This section shows how to search a set of 15 crystals that contain cadmium for a transverse speed of sound of 1.51 km/s, within 0.04 km/s. The transverse speed of sound of each candidate is calculated in turn with PBEsol in VASP. Before we begin, it is helpful to see the volume per atom of each candidate. The values in the table come from earlier calculations.

```
candidate    structure  volume per atom (Å³)
MgZnCd2O4        P-4m2                  13.9
Be4CdSe3S2       I-4m2                  17.6
SrCd3F8          Pm-3m                  13.8
CdZnS2            P3m1                  21.9
CdO          rock salt                  13.0
KCdBi           P4/nmm                  33.0
MgCdSe2          P-4m2                  27.2
CdSiSbAs    I2_12_12_1                  26.7
ZnBeCdSe3         P3m1                  22.3
Cd4Te2SeS        P-42m                  30.2
MgCdS2            P3m1                  23.7
ZrCdAu6Se6          R3                  24.2
CdCuAgSiS4         I-4                  20.0
Cd4TeSeS2         Pmm2                  27.8
Cd3Te2Se         P-3m1                  25.4
```

Within crystals that contain cadmium, earlier results show that the transverse speed of sound is mostly lower when the volume per atom is larger. This observation guides the choice that follows.

A first calculation is made for Cd4TeSeS2. The result is 1.70 km/s.

The result lies above the target. We therefore turn to Cd4Te2SeS, which has a larger volume per atom of 30.2 Å³, and obtain 1.62 km/s.

We are above the target, so we look for a larger volume per atom. The choice falls on KCdBi, with 33.0 Å³, which gives 1.33 km/s.

After three runs, the search can be brought to a close. The results so far, read together with the guiding rule, place the volume per atom of the wanted crystal between 30.2 Å³ and 33.0 Å³. None of the candidates not yet tried lies in this interval. The nearest value obtained was that of Cd4Te2SeS, at 1.62 km/s.